For NiRuSi2 (P2_1), the biaxial strain in the (100) plane that gives a density of 7.525 g/cm³, within 0.010 g/cm³, is sought with LDA calculations in the unnamed code. Only the settings -0.8, 0, +0.8 and +1.6 % are available for runs.

The first run, at 0 %, gives 7.653 g/cm³. Because stretching a crystal usually lowers its density, a value that is too high points to +0.8 %. That setting gives 7.589 g/cm³. A straight line through the last two runs reaches the target at about +1.60 %. The nearest available setting, +1.6 %, gives 7.522 g/cm³. That meets the target: at +1.6 %, the result is 7.522 g/cm³, against 7.525 g/cm³, after three runs.